The question is at which pressure the minimum direct gap of YTaPb2O6 (P4/mmm) comes to 1.642 eV to within 0.009 eV. It is answered by calculations with PBE in CP2K. Calculations can be carried out at the following settings only: 0, 4, 8 and 12 GPa.

Run 1, at 0 GPa, gives 1.683 eV. The first run used an end setting of the range and its result was too high, so only settings on one side remain. The next is 4 GPa, which gives 1.639 eV.

With this result inside the tolerance, the search is concluded. By interpolation between the runs, the setting for exactly 1.642 eV is about 3.73 GPa.